This section looks for the biaxial strain in the (0001) plane at which the volume per atom of SiGe5N8 (R-3m) comes to 9.68 Å³ (to within 0.02 Å³). The calculations use PBEsol in Quantum ESPRESSO. Calculations can be run only at the following settings: -2.4, -1.6, -0.8 and 0 %.

The first run, at -1.6 %, gives 9.41 Å³. The current value is too low. It is known that stretching a crystal usually gives it more volume, so the appropriate next step is -0.8 %, for which the value is 9.54 Å³. The last two points, joined by a straight line, reach the target at about +0.06 %. The closest available setting, 0 %, gives 9.67 Å³. That is close enough to the target to count, and the search ends here.

Taken together, the runs form the table below, arranged in the order in which they were made.

| strain (%) | volume per atom (Å³) |
|---|---|
| -1.6 | 9.41 |
| -0.8 | 9.54 |
| 0 | 9.67 |